# Target density among crystals of space group P1

The aim is to find a crystal among 11 crystals of space group P1 whose density is 3.7 g/cm³, accurate to 0.1 g/cm³. Candidates are run one at a time with r2SCAN in the unnamed plane-wave code. The table below gives the mean atomic mass of each candidate, which is already known.

| candidate | mean atomic mass (u) |
|---|---|
| Al3In3Sb2AsP3 | 69.73 |
| Zn4Cd8Te4Se5S3 | 90.09 |
| La12Mg2InPb | 127.35 |
| Al2Ga4As3P3 | 54.21 |
| SiSn3Se7S | 80.76 |
| Si2GeSnO8 | 31.29 |
| Si3SnSe7S | 65.65 |
| Si3GeSeN4O | 30.79 |
| GeSnSeS3 | 61.08 |
| Al2Ga3InP6 | 46.98 |
| Si3CO8 | 18.69 |

In earlier work on crystals of space group P1, the density has generally been higher where the mean atomic mass is higher, so we pick candidates with that in mind. We start with Al3In3Sb2AsP3, which gives 4.4 g/cm³. Since the value is too high, a crystal with a lower mean atomic mass comes next. That is Al2Ga3InP6, at 46.98 u, and it yields 3.7 g/cm³. That matches the target of 3.7 g/cm³, and the search stops after two runs.